## The biaxial strain in the (001) plane at which TiAlCoAg (P4mm) reaches a given density

We seek the biaxial strain in the (001) plane at which TiAlCoAg (P4mm) has a density of 7.005 g/cm³, to within 0.010 g/cm³, and determine it with MACE-MPA-0 calculations in MACE. Only a discrete set of settings can be examined here, namely -3.6, -2.4, -1.2 and 0 %.

The first run, at 0 %, gives 6.861 g/cm³.

The value so far is too low. Since stretching a crystal usually lowers its density, the next setting lies on the side that corrects this, and it is -1.2 %. It gives 6.934 g/cm³.

The last two runs, joined by a straight line, point to roughly -2.4 %. At -2.4 %, the nearest available setting, the result is 7.010 g/cm³.

The result meets the target of 7.005 g/cm³ within the tolerance, which ends the search after three runs.